Which of 9 crystals that contain selenium has a minimum direct gap of 0.950 eV, to within 0.070 eV? Candidates are calculated one after another with SCAN in GPAW. The calculations start from structures that had already been relaxed at the r2SCAN level. The values of the mean atomic mass, known beforehand for all candidates, are given in the table below.

| candidate | structure | mean atomic mass (u) |
|---|---|---|
| ZnSe | wurtzite | 72.18 |
| GeSn3Se4 | R3m | 93.08 |
| K6ZnSe4 | P6_3mc | 55.99 |
| AlCuSeS | Cc | 50.39 |
| TiZnCu2Se4 | I-42m | 69.53 |
| ZnHg3SeS3 | Pm | 105.29 |
| ZrZnCu2Se4 | I-42m | 74.95 |
| Al2Ag2SeS3 | C2 | 55.61 |
| InTlSe2 | I4/mcm | 119.29 |

For crystals that contain selenium, previous results show a tendency for the minimum direct gap to be smaller where the mean atomic mass is higher. This is used to guide the search.

The first candidate is ZnSe, whose minimum direct gap comes out as 1.805 eV. With the value too high, GeSn3Se4 is chosen next for its higher mean atomic mass of 93.08 u. The calculation returns 0.251 eV. Too low. The search turns to ZrZnCu2Se4, whose mean atomic mass of 74.95 u is lower, and finds 1.007 eV. This is close enough to the target of 0.950 eV, and the search concludes with this crystal after three runs.